Selecting from crystals that contain gallium by Debye temperature

There are 13 crystals that contain gallium to choose from. We want a Debye temperature of 275.2 K, with a tolerance of 10.0 K. UPET computes one candidate at a time with PET-MAD-S 1.6.

The table below lists the known mean atomic mass of each candidate.

```
candidate,structure,mean atomic mass (u)
Ga4P3F3,C2,42.9
Ga3P2N,P3m1,47.5
NaLiGa2Te4,I-4,85.0
Cs2LiGaH4F2,C2/m,38.5
GaIn3Sb2P2,Cmm2,90.0
Ga2InSbAs2,Imm2,87.6
GaIn2Cu3Se3S3,P31m,68.6
GaAl3As4,Pm,56.3
Al3GaInP5,R3m,42.0
ScAlGaN3,P3m1,30.6
AlGaBi2,P-4m2,128.7
KMg2GaS4,I-42m,35.7
Al3GaSb3P,Cm,68.4
```

Among crystals that contain gallium, a higher mean atomic mass mostly goes with a lower Debye temperature. Earlier results show this. We use it to pick the next candidate.

1. The first calculation is for Al3GaInP5. It yields 435.3 K.
2. This is too high. So a crystal with a higher mean atomic mass comes next. That is GaIn2Cu3Se3S3, with a mean atomic mass of 68.6 u. It gives 243.8 K.
3. The linear estimate from the last two results is a mean atomic mass of about 64.2 u. The closest remaining candidate is Al3GaSb3P, with 68.4 u. Its result is 301.8 K.

Result: no crystal found. According to the rule that guided the search, the mean atomic mass should fall between 68.4 u and 68.6 u. The untried candidates all lie outside this range. The nearest value came from Al3GaSb3P, with 301.8 K. In total, three runs were made.